### Films that contain sulfur: picking a crystal by its electron affinity

We search 11 films that contain sulfur for an electron affinity of 5.13 eV within 0.10 eV, computing one candidate at a time with PBEsol in GPAW 26.7.0.

We start from known values. The next table gives the band gap of each candidate from earlier work.

| candidate | crystal structure | film | band gap (eV) |
|---|---|---|---|
| SnPb2S3(010) | Immm | 8.8 Å | 0.54 |
| AlPS4(100) | I-4 | 5.5 Å | 2.79 |
| PbS(110) | rock salt | 12.5 Å | 0.95 |
| Na4ZnCdS4(001) | I222 | 5.4 Å | 2.24 |
| SnS2(110) | I-42d | 13.6 Å | 1.45 |
| Li2Ga2S3O(11-20) | – | 8 Å, O at the surface | 2.20 |
| ZrSO(001) | P2_13 | 5.7 Å | 2.25 |
| NaYSO(11-20) | P3m1 | 4.2 Å | 2.70 |
| Rb2S(010) | Pnma | 7.6 Å | 1.43 |
| BaSrSn2S4(010) | – | 12 Å, Sr at the surface | 1.66 |
| HgS(110) | zinc blende | 12.5 Å | 0.44 |

Earlier results for films that contain sulfur show that a larger band gap mostly goes with a smaller electron affinity. We use this to choose the next candidate.

1. The search begins with Na4ZnCdS4(001). The calculation yields an electron affinity of 2.61 eV.
2. The result lies below the target. You move to a smaller band gap and pick HgS(110) (0.44 eV), which yields 5.11 eV.

The value is close enough to 5.13 eV, so this crystal is the answer.